Selecting one of the crystals of space group P3_121 that contain oxygen by minimum direct gap

The aim is to find which of 15 crystals of space group P3_121 that contain oxygen has a minimum direct gap of 3.29 eV, to within 0.20 eV. The minimum direct gap is calculated for one candidate at a time with PBE in VASP 6.6.1. The search is guided by the mean atomic mass, which is already known for all candidates:

| candidate | mean atomic mass (u) |
|---|---|
| HfO2 | 70.16 |
| BAsO4 | 24.95 |
| SiO2 | 20.03 |
| ZrO2 | 41.07 |
| BNO4 | 14.80 |
| BPO4 | 17.63 |
| AlSbO4 | 35.46 |
| SnO2 | 50.24 |
| AlAsO4 | 27.65 |
| GaBiO4 | 57.12 |
| GaAsO4 | 34.77 |
| BSbO4 | 32.76 |
| AlBiO4 | 49.99 |
| TiO2 | 26.62 |
| GaPO4 | 27.45 |

In earlier work on crystals of space group P3_121 that contain oxygen, those with a higher mean atomic mass were mostly found to have a smaller minimum direct gap. Candidates are picked with this in mind.

A first calculation, for BNO4, returns 5.07 eV. With the value above the target, a candidate with a higher mean atomic mass is needed, and BSbO4 (32.76 u) gives 2.32 eV. A straight line through the two most recent results gives an estimated mean atomic mass of 26.43 u for the target. TiO2, whose mean atomic mass of 26.62 u is the nearest available, gives 3.40 eV. With this the search is complete after three runs: this is the crystal required.